## Tuning the mean nearest-neighbour distance of K2TaNbO6 (P4/mmm) by shear strain between [100] and [001]

For K2TaNbO6 (P4/mmm), the shear strain between [100] and [001] is adjusted until the calculated mean nearest-neighbour distance lies within 0.0007 Å of 2.1826 Å. All runs use PET-OMat-S in UPET. The set of permitted settings is restricted to 0, +1.2, +2.4 and +3.6 %.

The search begins at 0 %, where the value obtained is 2.1841 Å.
An extreme setting was used first and gave a value above the target. The search is thus confined to the settings on the opposite side, of which +2.4 % is taken next. It yields 2.1773 Å.
The target lies between the results at 0 % and +2.4 %, so the next run is at +1.2 %, between the two. It gives 2.1807 Å.
Between the neighbouring settings 0 % and +1.2 % the result passes 2.1826 Å, yet both results lie outside the tolerance. The best available setting is 0 %, giving 2.1841 Å. A linear estimate puts the target at roughly +0.5 %.